Goal: a change in volume per atom of -4.11 % (tolerance 0.20 %) for Sr2CaMoO6 (Fm-3m), by adjusting the pressure. Method: PBEsol in Quantum ESPRESSO 7.5. I can only run calculations at the following settings: 2, 4, 6 and 8 GPa.

At 8 GPa, the first result was -5.38 %.

Because the first result was too low at the extreme setting, only one side of the range is left to search. I took 6 GPa next and obtained -4.18 %. The result lies within the tolerance of the target, so no further runs are needed.